Goal: find the biaxial strain in the (001) plane at which Mn2ZnSe4 (spinel) has a volume per atom of 20.24 Å³, within 0.01 Å³. We use PBEsol calculations in VASP. The data set covers -1.5, -1, -0.5 and 0 % and no other settings.

Run 1 is at 0 %. The result is 20.39 Å³. The current value is too high. The next setting is −0.5 %, because stretching a crystal usually gives it more volume. The result is 20.32 Å³. A linear estimate places the target at about −1.07 %. So the next run is at −1 %, which gives 20.25 Å³. This is close enough to 20.24 Å³. The search is complete.